Calculations with PET-MAD-S 1.6 in UPET 0.3.1 are run on 14 crystals that contain aluminium, one after the other, until one has a formation energy of -1.2111 eV/atom within 0.0600 eV/atom.

Known values of the mean atomic mass for all candidates:

```
candidate      structure  mean atomic mass (u)
AlGa3Sb2N2            Cm                    63
Al4CuIr             I422                    61
AlGa2As3            Imm2                    65
AlCu2Ag             Imm2                    65
Al3B5As4N4            Cm                    31
YAl2InN4            P3m1                    39
Al2Ga2As3P           R3m                    56
Al6AsN5               Cm                    26
Sc3AlInN5            R3m                    35
NbAl4Mo               P2                    49
AlN             P6_3/mmc                    20
LuAl2GaS6             R3                    49
Al5InN6             P2/m                    28
Al4In4Sb3AsP4        R3m                    71
```

Among crystals that contain aluminium, earlier results link a higher mean atomic mass to a higher formation energy in most cases. We use this to choose.

We start with Al5InN6, which gives -1.1209 eV/atom. The value is above the target, so we pick a lower mean atomic mass. Al6AsN5 has 26 u and gives -1.2201 eV/atom. This is the crystal sought. The search ends after two runs.